Thickness of a film with (110) faces as a control on the band gap of Li3ICl2 (I4/mmm)

At which thickness of a film with (110) faces would the band gap of Li3ICl2 (I4/mmm) come to 4.79 eV, within 0.03 eV? We answered this with PBEsol runs in GPAW 26.7.0. The structures had been relaxed beforehand with r2SCAN. The search was limited to the settings for which runs were possible, namely 5.5, 8.2, 11 and 13.7 Å.

Starting at 5.5 Å, we obtained 5.42 eV.
With the first run at one end of the range and its value too high, the remaining settings all lay on one side. We ran 11 Å next and obtained 4.96 eV.
Moving further in the same direction, we ran at 13.7 Å and obtained 4.81 eV.
The value was within the tolerance, which ended the search.